At which thickness of a film with (001) faces does the work function of NiSi (Pnma) reach 4.480 eV, within 0.008 eV? We answer this with r2SCAN calculations in VASP. We used structures previously relaxed at the PBEsol level. Runs can be performed at 5.5, 8.3, 11 and 13.8 Å, but not at any intermediate setting.

Our first run is at 8.3 Å and gives 4.456 eV. That is below the target. A second run, at 5.5 Å, gives 4.306 eV and shows the direction. The last step went the wrong way, so we try 11 Å, on the other side, which gives 4.460 eV. Going further in the same direction, to 13.8 Å, yields 4.479 eV. This is within the tolerance, so the search ends here after four runs.